For 15 crystals of space group I4/mmm I look for a maximum zone-centre phonon frequency without LO shift of 603 cm⁻¹, allowing 20 cm⁻¹. The maximum zone-centre phonon frequency without LO shift is calculated in UPET with PET-MAD-S 1.6, one candidate after another. The table below gives the known mean atomic mass of all candidates.

```
candidate   mean atomic mass (u)
Hf2TiC3                     73.5
Al3Mo2                      54.6
V4Au5                      132.1
ScAg3Cl4F2                  54.8
Pb5Te3S2                   148.3
Rh2IrSn                    129.2
YRh2Si2                     70.2
Al3W                        66.2
Rb2AgPdF6                   49.9
YPd2Si2                     71.6
WMo2                       125.2
In2TeS2                     84.3
Sc3AlN4                     27.2
SrNi2As2                    71.0
Ba3Hf2Te7                  138.5
```

For crystals of space group I4/mmm, earlier results show that a lower maximum zone-centre phonon frequency without LO shift mostly comes with a higher mean atomic mass. This guides my choice among the candidates.

The first candidate is SrNi2As2, and its maximum zone-centre phonon frequency without LO shift comes out as 240 cm⁻¹. The result stays under the target, so the next candidate should have a lower mean atomic mass. For Sc3AlN4, with 27.2 u, I get 612 cm⁻¹. That meets the target: Sc3AlN4 gives 612 cm⁻¹, after two runs in all.